The strain along [11-20] under uniaxial stress at which ZnS (wurtzite) attains a given minimum direct gap

Which strain along [11-20] under uniaxial stress brings the minimum direct gap of ZnS (wurtzite) to 2.048 eV, within 0.010 eV, was established by successive PBEsol calculations with VASP. Calculations are available only at -3.6, -2.4, -1.2 and 0 %, so the search is confined to these settings.

At 0 %, the initial run yields 2.155 eV. With the first run placed at one end of the range of settings and its result too high, the remaining candidates all lay on one side, and the following run, at −1.2 %, gave 2.118 eV.

A linear estimate based on the two most recent runs places the target near −3.5 %, so the next calculation is made at −3.6 %, the closest available setting. It yields 2.016 eV. Drawing a straight line through the last two points suggests a setting of about −2.8 %. The calculation at −2.4 %, the nearest possible value, gives 2.072 eV. No available setting meets the target of 2.048 eV within the tolerance. It falls between the results of the adjacent settings −3.6 % and −2.4 %, of which −2.4 % comes closest with 2.072 eV. Linear interpolation between them places the target at roughly −2.9 %.